Question: which thickness of a film with (110) faces gives CdSe (zinc blende) a band gap of 1.95 eV, within 0.04 eV? It is answered by runs with BLYP+D3(BJ) in SIESTA. Only the following settings are available: 4.3, 8.6, 12.9 and 17.2 Å.

The first run, at 12.9 Å, gives 1.24 eV. Since the value is too low and a single run gives no direction, a second run follows at 17.2 Å, with 1.11 eV. The value moved away from the target. Going the other way, to 4.3 Å, gives 1.96 eV. The search therefore ends here, after three runs, with a result close enough to 1.95 eV.